Finding a crystal with a specified longitudinal speed of sound among crystals of space group P3m1

We screen 11 crystals of space group P3m1 for a longitudinal speed of sound of 4.013 km/s, with a tolerance of 0.200 km/s. Each calculation uses PBE in the unnamed plane-wave code and treats a single candidate. Previous calculations provide the volume per atom for all candidates. The table below collects them.

| candidate | volume per atom (Å³) |
|---|---|
| CdHgTeSe | 33.295 |
| MgZnO2 | 12.257 |
| Al3AsP2 | 21.721 |
| VSiC2 | 11.034 |
| Mg6TeSe5 | 28.093 |
| SiSn7 | 34.477 |
| Al2SbAs | 26.723 |
| CsInWMoO8 | 21.567 |
| MgCd2O3 | 15.270 |
| Al3GaIn2Sb6 | 32.165 |
| Zn2CdHgS4 | 23.181 |

In earlier results for crystals of space group P3m1, a larger volume per atom usually accompanies a lower longitudinal speed of sound. Candidates are chosen with this in mind.

We compute CdHgTeSe first and obtain 2.929 km/s.

The result undershoots. A smaller volume per atom should help, so we take Mg6TeSe5 (28.093 Å³). It returns 4.354 km/s.

The value lies above the target, so we move to a larger volume per atom. Al3GaIn2Sb6 has 32.165 Å³ and gives 3.962 km/s.

It matches 4.013 km/s within the tolerance. The search ends after three runs.